Using PySCF with PBEsol+D3(BJ), we search for the shear strain between [110] and [001] at which the minimum direct gap of SiC (zinc blende) equals 4.620 eV to within 0.008 eV. Before these calculations, the structures were relaxed with a different method, r2SCAN. We are restricted here to a fixed set of settings, namely 0, +0.75, +1.5 and +2.25 %.

At +2.25 %, the first calculation yields 4.462 eV.
Since the first run sat at an extreme setting and gave too low a value, only one direction is left to search. The next run used +0.75 %. It gave 4.572 eV.
A linear estimate from the last two runs points to about +0.10 %. The nearest setting we can use is 0 %, and it gives 4.622 eV.
This value is close enough to the target, so the search is finished.